# Finding the thickness of a film with (010) faces at which GaCuSeS (Cc) reaches the wanted band gap

We look for the thickness of a film with (010) faces at which GaCuSeS (Cc) has a band gap of 1.088 eV, within 0.050 eV. All runs use PBE in VASP. Relaxation of the structures was done earlier, with PBEsol. Only the settings 3.8, 7.7, 11.5 and 15.4 Å are available for runs.

We start at 15.4 Å and obtain 0.955 eV. Since the first run, at an extreme setting, came out too low, settings on only one side are left. Next: 7.7 Å, giving 1.252 eV. The target lies between the results at 7.7 Å and 15.4 Å, so the next run is at 11.5 Å, between them. It gives 1.100 eV. The result meets the target of 1.088 eV within tolerance, and the search is complete.